Tuning the electron affinity of LiCl (rock salt) by thickness of a film with (110) faces

At which thickness of a film with (110) faces does LiCl (rock salt) have an electron affinity of 1.60 eV, within 0.01 eV? We answer this question with HSE06@PBE calculations in GPAW. We first relax all structures with PBE and then carry out the calculations on them. Our runs are limited to the settings 3.6, 9.1, 14.6 and 20 Å.

We begin with a run at 9.1 Å, which gives 1.41 eV. We are below the target but cannot yet tell which way to go, so we run at 20 Å as well. This gives 1.35 eV.

The direction of the last step is wrong, so we go to the other side, to 3.6 Å, where the result is 1.60 eV. The run at 3.6 Å gives 1.60 eV and so meets the target. In all, we make three runs.